Among 13 crystals of space group R3m, we look for one with a minimum direct gap of 0.88 eV, within 0.09 eV. The minimum direct gap is calculated with MS2 in VASP 6.6.1 for one candidate after another. For each candidate, the table lists the formation energy from earlier calculations.

<table>
<tr><th>candidate</th><th>formation energy (eV/atom)</th></tr>
<tr><td>InAlN2</td><td>-0.63</td></tr>
<tr><td>AlGaSbAs</td><td>-0.31</td></tr>
<tr><td>ScAl2In2N5</td><td>-0.82</td></tr>
<tr><td>ScInN2</td><td>-0.81</td></tr>
<tr><td>GaAlN2</td><td>-1.06</td></tr>
<tr><td>In2AsP</td><td>-0.21</td></tr>
<tr><td>Al2AsP</td><td>-0.67</td></tr>
<tr><td>YGaN2</td><td>-0.85</td></tr>
<tr><td>AlGaAsP</td><td>-0.51</td></tr>
<tr><td>GaInN2</td><td>-0.17</td></tr>
<tr><td>ScAl2Ga2N5</td><td>-1.11</td></tr>
<tr><td>Y2ScAl2N5</td><td>-1.36</td></tr>
<tr><td>Ga2AsP</td><td>-0.38</td></tr>
</table>

We let earlier results for crystals of space group R3m guide the choice. In those, a higher formation energy mostly came with a smaller minimum direct gap.

1. The first candidate is AlGaAsP, and its minimum direct gap comes out as 1.70 eV.
2. The value lies above the target. Moving to a higher formation energy, we calculate GaInN2, whose formation energy is -0.17 eV/atom, and get 0.19 eV.
3. A linear estimate from the last two results points to a formation energy of about -0.33 eV/atom. Of those left, AlGaSbAs is nearest at -0.31 eV/atom. It gives 0.88 eV.

That is close enough to the target of 0.88 eV, so this crystal is our answer.